**Control of the lattice parameter c of LaHO (Fddd) by pressure**

At which pressure does the lattice parameter c of LaHO (Fddd) reach 11.18 Å, within 0.01 Å? We answer this with PET-MAD-S 1.6 calculations in UPET 0.3.1. The accessible settings are restricted to 0, 3, 6, 9 and 12 GPa.

We begin at 0 GPa and obtain 11.47 Å. The value is too high. Since pressure usually shortens the lattice parameters, the next setting is 6 GPa, which gives 11.29 Å. A straight line through the last two runs reaches the target at about 9.7 GPa. The nearest available setting, 9 GPa, gives 11.23 Å. A linear estimate from the last two runs points to about 11.5 GPa. We run the nearest setting, 12 GPa, and obtain 11.18 Å. This is within tolerance, and the search ends.